Biaxial strain in the (0001) plane required for a target mean nearest-neighbour distance of ZrSnPb2O6 (R3m)

The biaxial strain in the (0001) plane is sought at which ZrSnPb2O6 (R3m) has a mean nearest-neighbour distance of 2.1090 Å within 0.0008 Å. Each run is an LDA calculation in VASP. Runs can be performed at -1.6, -0.8, 0, +0.8 and +1.6 % and at no other setting.

First run: +1.6 %, with 2.1130 Å. The current value is too high. It is known that stretching a crystal usually moves its atoms apart, so the search moves to +0.8 % and obtains 2.1085 Å. At +0.8 %, 2.1085 Å meets the target of 2.1090 Å, after two runs.